**Matching a wanted transverse speed of sound across crystals with the half-Heusler structure**

We search 10 crystals with the half-Heusler structure for a transverse speed of sound of 2.632 km/s, allowing 0.030 km/s. One candidate at a time is calculated with PET-OMat-S+D3(BJ) in UPET. Table: volume per atom for each candidate, taken from earlier calculations.

```
candidate  volume per atom (Å³)
TiPtSi                     16.5
LiGaC                       9.9
LiTlC                      14.0
NbRuAs                     17.3
ZrPtSi                     18.6
NbRuBi                     20.4
NbRuP                      16.3
VRuSb                      17.8
NbRuSb                     19.2
TaRuSb                     19.2
```

Earlier results for crystals with the half-Heusler structure show that those with a larger volume per atom mostly have a lower transverse speed of sound. This guides the choice of the next candidate.

For the first candidate, NbRuBi, the result is 2.087 km/s. The value falls short of the target. A crystal with a smaller volume per atom is next, ZrPtSi with 18.6 Å³, and it gives 2.648 km/s. This crystal is the one sought, and the search ends.